The question is at which pressure the density of Ba3HfTi2O9 (P4/mmm) equals 6.94 g/cm³, to within 0.02 g/cm³. It is answered by PBEsol calculations carried out in VASP 6.6.1. Runs are available only at the following settings: 0, 3, 6 and 9 GPa.

At 9 GPa, the calculated value is 7.27 g/cm³. Because pressure raises the density, and the value obtained so far is too high, the search moves to 3 GPa. This run gives 7.05 g/cm³.

From a linear estimate the target lies at about 0.0 GPa. At 0 GPa, the nearest available setting, the value is 6.94 g/cm³. This value lies within the tolerance around the target of 6.94 g/cm³, so the search stops here.